For ScCuSi (P-62m), I searched for the share of Cu replaced by Au that gives a density of 8.88 g/cm³ within 0.20 g/cm³, using calculations with PET-OMAD-S in UPET. My calculations are limited to the settings 0, 33.3, 66.7 and 100 %.

For a starting point I chose 0 %. This gave 5.01 g/cm³. The starting setting was already at the limit of the range, and the value was too low, so only one direction was left to search. The run with 66.7 % gave 7.65 g/cm³. A linear estimate from the last two runs put the target at about 98 %. I could not use that value exactly, so I ran 100 % instead and obtained 8.81 g/cm³. That is close enough to the target of 8.88 g/cm³, and the search ended after three runs.